**Identifying a crystal with a given band gap among crystals that contain iodine**

We search 14 crystals that contain iodine for one with a band gap of 1.891 eV within 0.100 eV, calculating band gap with PBEsol in VASP for one candidate at a time. For each candidate, the formation energy is available from earlier calculations and is given in the table below.

```
candidate,structure,formation energy (eV/atom)
SrIF,P6_3/mmc,-2.91
K2SeI3Br3,R3m,-0.94
RbZnH2I3O,Cc,-1.12
Rb2AuSbI6,P4/mmm,-0.87
KLiAgI3,Pmm2,-1.09
Ce2AsICl2,P4mm,-1.58
CsAsI4,Cmmm,-0.74
RbICl2,R-3m,-1.20
Rb4IBr3,Pm-3m,-1.79
Co2AsI,P-6m2,0.06
BaScIO2,Cmcm,-2.82
Hf2Si2PI,P4mm,-0.73
SrCaPI,Pmm2,-1.14
CsRbInAgI6,F-43m,-1.02
```

The selection is guided by earlier results for crystals that contain iodine: in these, the band gap mostly falls as the formation energy rises. The search starts with SrCaPI: 0.670 eV. The last value lies below the target. Moving to a lower formation energy, Rb4IBr3 (-1.79 eV/atom) is calculated, and 4.027 eV is obtained. The last two points, taken as linear, give a formation energy of about -1.38 eV/atom for the target. The nearest remaining candidate, RbICl2 with -1.20 eV/atom, gives 2.076 eV. The search ends without a match. Based on the results so far and the rule guiding the search, the sought crystal should have a formation energy between -1.20 eV/atom and -1.14 eV/atom, but none of the untried candidates falls in this range. The closest result is that of RbICl2, with 2.076 eV.